**The pressure at which La2ScGaO6 (Fm-3m) has the wanted change in volume per atom**

Goal: find the pressure at which La2ScGaO6 (Fm-3m) has a change in volume per atom of -6.9 % (±0.3 %). All runs used PBEsol in VASP 6.6.1. Runs are only available at 5, 10, 15 and 20 GPa.

At 10 GPa the result is -4.8 %. Too high. With one point the direction is unclear, so a second run at 20 GPa gives -8.5 %.

The last two runs, joined by a straight line, put the target near 15.7 GPa. The closest available, 15 GPa, gives -6.8 %. That meets the target of -6.9 % within the tolerance, so no further runs are needed.